### Search over biaxial strain in the (001) plane for a target volume per atom in MgF2 (rutile)

Calculations with PBEsol in the unnamed plane-wave code were used to establish at which biaxial strain in the (001) plane the volume per atom of MgF2 (rutile) comes to 10.48 Å³, with a tolerance of 0.03 Å³. No settings other than -3.6, -2.4, -1.2 and 0 % are accessible in the calculations.

Starting at -2.4 % gave 10.64 Å³.

As the result is too high and stretching a crystal usually gives it more volume, the search was moved accordingly. With -3.6 %, 10.47 Å³ was obtained.

The required value of 10.48 Å³ is reproduced within the tolerance. No further settings were tried.

If exactly 10.48 Å³ is required, interpolation between the runs gives a setting of about -3.53 %.